Target lattice parameter a in crystals of space group Pmm2 that contain selenium

The target is a lattice parameter a of 4.44 Å, within 0.04 Å. The candidates are 10 crystals of space group Pmm2 that contain selenium. They are calculated one after the other with PBEsol in VASP.

Already known for all candidates is the mean atomic mass, listed here:

| candidate | mean atomic mass (u) |
|---|---|
| Ta3SbSe10 | 103.9 |
| Nb2Se5 | 83.0 |
| MgCdTeSe | 85.8 |
| GaCuSeS | 61.1 |
| HfTi3Se5O3 | 63.7 |
| VCuSeS | 56.4 |
| Cd4SeS3 | 78.1 |
| Zn4SeS3 | 54.6 |
| Hg4SeS3 | 122.2 |
| KNaNb2Se6 | 72.2 |

The choice is guided by earlier results. For crystals of space group Pmm2 that contain selenium, a higher mean atomic mass mostly means a larger lattice parameter a.

We start with Ta3SbSe10, which gives 4.91 Å. Since the result is too high, the next choice is MgCdTeSe, with a lower mean atomic mass of 85.8 u. The calculation gives 4.43 Å. This is within the tolerance. The search is complete.